### Tuning the density of PbS (rock salt) through the biaxial strain in the (001) plane

This section asks which biaxial strain in the (001) plane gives PbS (rock salt) a density of 7.59 g/cm³, within 0.02 g/cm³. Each run is a PBEsol calculation in VASP. The choice is restricted to the settings 0, +1, +2 and +3 %, since runs are possible at these values only.

A first calculation at +3 % yields 7.33 g/cm³.

So far the value is too low. Since stretching a crystal usually lowers its density, the next run moves to the side that this points to, with +1 %, and gives 7.59 g/cm³. With the result inside the tolerance around the target of 7.59 g/cm³, the search is complete.